Calculations with PBE in VASP are used to determine the share of In replaced by Al at which InN (wurtzite) attains a volume per atom of 10.6 Å³, to within 0.2 Å³. Runs are possible at no settings other than 0, 37.5, 62.5, 87.5 and 100 %, so the question can be answered only to within the spacing of this set.

Starting at 62.5 %, one obtains 12.5 Å³.

The result exceeds the target. With only one run it is not yet known which way the setting should change, so a second run follows at 100 %, and it yields 10.6 Å³.

The value is within the tolerance, so the search stops at this point.